# Adjustment of pressure to set the minimum direct gap of Ga2CuAuO4 (P-6m2)

This section finds, by PBEsol calculations in SIESTA 5.4.2, the pressure at which the minimum direct gap of Ga2CuAuO4 (P-6m2) comes within 0.01 eV of 1.45 eV. Calculations are available only at 0, 3, 6 and 9 GPa.

Starting at 6 GPa, the value obtained is 1.54 eV.

The value exceeds the target. One run does not show which way to go, so the next is at 0 GPa, giving 1.36 eV.

A straight line through the last two runs reaches the target at about 3.0 GPa. The nearest available setting is 3 GPa, which gives 1.45 eV.

This satisfies the tolerance for the target value 1.45 eV, and the search ends after three runs.